The aim is to find the biaxial strain in the (0001) plane that brings the density of Si2Ge3 (R-3m) to 4.042 g/cm³ within 0.020 g/cm³. We calculate this with r2SCAN in VASP. We compute this quantity only at -2.4, -1.2, 0, +1.2 and +2.4 %.

We start at 0 % and obtain 4.195 g/cm³. So far the value is too high. The known trend that stretching a crystal usually lowers its density points toward +1.2 %, and the run there produces 4.113 g/cm³. Drawing a straight line through the two latest results places the target at about +2.2 %. At the nearest setting, +2.4 %, we find 4.033 g/cm³. This run satisfies the tolerance and completes the search.